This section determines the biaxial strain in the (111) plane required for Mo (bcc) to reach a Fermi velocity of 7.86 ×10⁵ m/s within 0.01 ×10⁵ m/s. All runs were performed in VASP 6.6.1 at the r2SCAN-L level. Runs can be carried out at -2.25, -1.5, -0.75 and 0 % and at no other settings.

The first setting tested was 0 %, giving 7.83 ×10⁵ m/s. The first run was made at the extreme end of the available settings, and its result was too low. Only settings on one side therefore remain, and -0.75 % was taken next. It gave 7.88 ×10⁵ m/s. Neither -0.75 % nor 0 % gives a result within the tolerance of the target, although 7.86 ×10⁵ m/s lies between the two. No further settings are available between them. The best result is 7.88 ×10⁵ m/s, obtained with -0.75 %, and the target corresponds to about -0.45 % on a straight line between the two results.